Here we want to know what biaxial strain in the (0001) plane brings the minimum direct gap of Na2HCl (R-3m) to 4.039 eV, within a tolerance of 0.009 eV. Each step is a calculation with PBEsol using VASP. In this tutorial, the only settings we can run are -2.4, -1.6, -0.8 and 0 %.

To begin, a run at −0.8 % yields 4.023 eV.

Too low so far. One run is not enough to tell the direction, so the next calculation is at −1.6 %, giving 4.067 eV.

The search ends without a match. The target of 4.039 eV lies between the results for −1.6 % and −0.8 %, which are neighbouring settings, but neither result is within the tolerance. The closer one is −0.8 %, with 4.023 eV. A straight line between the two results reaches the target at about −1.09 %.